For GaInAs2 (P3m1), I want the biaxial strain in the (11-20) plane that puts the density at 5.00 g/cm³, within 0.02 g/cm³. The runs use PBE in SIESTA 5.4.2. I could only run the calculations at -1.5, 0, +1.5 and +3 %.

I start at +3 %, which gives 4.89 g/cm³. The last result was too low. Since stretching a crystal usually lowers its density, the target lies toward 0 %, and that run gave 5.10 g/cm³. Drawing a straight line through the last two results, I expect the target at about +1.4 %. At +1.5 %, the nearest setting, I get 5.00 g/cm³. This result is within the tolerance, which ends the search after three runs.

The table below lists all runs described above, in the order I made them.

```
strain (%)  density (g/cm³)
3                      4.89
0                      5.10
1.5                    5.00
```